The aim is to find the biaxial strain in the (10-10) plane at which AlN (wurtzite) attains a density of 3.219 g/cm³, to within 0.004 g/cm³. Calculations with MEAM in LAMMPS provide the answer. Runs are available at -1.6, -0.8, 0, +0.8 and +1.6 % and at no other settings.

Starting at +0.8 %, we find 3.238 g/cm³.

The current result is too high, and stretching a crystal usually lowers its density. The next run therefore uses +1.6 % and yields 3.217 g/cm³.

This meets the target of 3.219 g/cm³ within the tolerance, so no further runs are needed.